We want the pressure that brings the volume per atom of Cu (fcc) to 11.912 Å³, with a tolerance of 0.020 Å³. To find it, we run calculations with PW91 in VASP at several settings. For this exercise, a calculation can be done at 0, 1.5, 3 and 4.5 GPa, but not in between or beyond these values.

As a starting point we take 0 GPa, which gives 12.036 Å³. The current value is too high, and pressure lowers the volume per atom. Both together point to 3 GPa as the next setting. Running it gives 11.793 Å³. Using a linear estimate through the last two points gives about 1.5 GPa. The nearest setting is 1.5 GPa, and there the value is 11.913 Å³. The result falls within the tolerance, so the search is finished after three runs.

Here is the complete list of runs, in the order in which they were done.

```
pressure (GPa),volume per atom (Å³)
0,12.036
3,11.793
1.5,11.913
```